Among 8 arsenic-doped crystals that contain tellurium, a change in volume per atom of -1.5 % (tolerance 0.1 %) is sought. Each candidate is calculated in turn with rev-vdW-DF2 using Quantum ESPRESSO 7.5.

The table lists the distance to the site's neighbours of every candidate, taken from earlier calculations.

| candidate | crystal structure | defect | mean distance to neighbours (Å) |
|---|---|---|---|
| Pt3Te2Se2S2 | P3m1 | As-doped, cell of 36 atoms | 2.5467 |
| ScGe2SbTe5 | P3m1 | As-doped, cell of 36 atoms | 2.8921 |
| GeBi2Sb2Te7 | P3m1 | As-doped, cell of 36 atoms | 2.9280 |
| GeBi2Te4 | R-3m | As-doped, cell of 28 atoms | 2.9476 |
| W2Mo2Te3S5 | P3m1 | As-doped, cell of 36 atoms | 2.5851 |
| Ge2Bi2Te5 | P-3m1 | As-doped, cell of 36 atoms | 2.9222 |
| WMoTe3S | P3m1 | As-doped, cell of 24 atoms | 2.5695 |
| WMoTe2SeS | P3m1 | As-doped, cell of 24 atoms | 2.5335 |

The choice follows a trend seen in earlier results for arsenic-doped crystals that contain tellurium: where the distance to the site's neighbours is larger, the change in volume per atom is mostly smaller.

Run 1 is As-doped Pt3Te2Se2S2. Its change in volume per atom is -0.4 %.

The result exceeds the target. Next is a crystal with a larger distance to the site's neighbours, As-doped ScGe2SbTe5 (2.8921 Å), which gives -1.5 %.

The target value -1.5 % is met by this crystal, and the search stops.